# Search among crystals that contain selenium for a crystal with a set bulk modulus

The question addressed is which of 13 crystals that contain selenium has a bulk modulus of 60 GPa, within 1 GPa. The bulk modulus is calculated one candidate at a time with PET-OMAD-S+D3(BJ) in UPET.

Below, the candidates are listed together with their volume per atom, known from earlier calculations.

```
candidate     structure  volume per atom (Å³)
ZnHgSe2            P3m1                  24.6
W4Te3Se5             Cm                  20.4
Al4Te2SeS          P3m1                  25.3
ZnCu2SnSe2S2         P1                  20.2
As2Te2Se            R3m                  23.9
InAs3Se3S3          R3m                  20.5
ZnCd3Te2Se2          Pm                  28.5
Zn3Te2Se           Imm2                  25.1
MgZn2CdSe4           Pm                  23.9
BiSb3Te2Se4         R3m                  26.8
BiSb5Te6Se3          Cm                  28.3
Zn5Te2Se2S         Imm2                  23.1
Mg4Te3Se           Pmm2                  30.2
```

Among crystals that contain selenium, a larger volume per atom has mostly been found together with a lower bulk modulus in earlier results. The choice of the next candidate is guided by this. A first calculation was made for Zn5Te2Se2S, giving 64 GPa. Since the result was too high, As2Te2Se was chosen next for its larger volume per atom of 23.9 Å³. A value of 60 GPa was obtained. The target of 60 GPa is met by this crystal, so the search is ended here.